# Finding the share of Zr replaced by Ti that gives Zr3HfO8 (I-42m) a target band gap

At which share of Zr replaced by Ti does the band gap of Zr3HfO8 (I-42m) reach 2.5 eV, within 0.1 eV? Calculations with rev-vdW-DF2 in CP2K 2026.2 answer this. Structure relaxation was done separately, with PBEsol. Runs are possible only at 0, 33.3, 66.7 and 100 %.

Run 1 at 33.3 %: 3.4 eV. This is too high, and one run does not show which way to go, so a second run is made at 66.7 %. It gives 3.2 eV. Since the last step fell short, the next run goes on to 100 % and gives 2.5 eV. With this result inside the tolerance, the search for 2.5 eV is complete.